# Finding the biaxial strain in the (001) plane that gives CoSe (NiAs type) a desired density

For CoSe (NiAs type), the biaxial strain in the (001) plane is sought at which its density comes to 7.50 g/cm³, within 0.02 g/cm³, by means of PBE calculations performed with VASP. Calculations are available only at -2, -1, 0, +1 and +2 %, so the answer can be given only in terms of these settings.

A first calculation at 0 % gives a value of 7.72 g/cm³. The value obtained so far is too high, and since stretching a crystal usually lowers its density, the next run was placed at +2 %, which gave 7.51 g/cm³. With this value inside the tolerance, the search is complete, having taken two runs in total.